The question was which of 13 crystals of space group P3m1 has a volume per atom of 12.0 Å³, within 0.7 Å³. I calculated the volume per atom one candidate at a time with optB88-vdW in CP2K.

Below is the mean atomic mass of each candidate, which was known beforehand.

| candidate | mean atomic mass (u) |
|---|---|
| AgBiNF | 87.46 |
| Hf2SeS3 | 88.69 |
| GaAuPd2Sn | 119.65 |
| ZrTa3Al2C2 | 89.01 |
| Zn3HgTe4 | 113.39 |
| Al2PN | 24.74 |
| In2PN | 68.66 |
| Sn5Se7S3 | 82.84 |
| HfTeSe | 128.35 |
| Ga2PN | 46.11 |
| GaIn5As5P | 87.45 |
| YAlInN3 | 45.45 |
| WSiC2 | 58.99 |

For crystals of space group P3m1, previous results suggest that the mean atomic mass and the volume per atom mostly rise together. Candidates with a higher mean atomic mass should therefore have a larger volume per atom, and I chose on that basis.

Starting with Hf2SeS3, I got a volume per atom of 23.3 Å³.

Since the result was too high, I moved to a crystal with a lower mean atomic mass, YAlInN3 (45.45 u), and got 12.2 Å³.

That puts it within the tolerance, so I stopped the search with this crystal.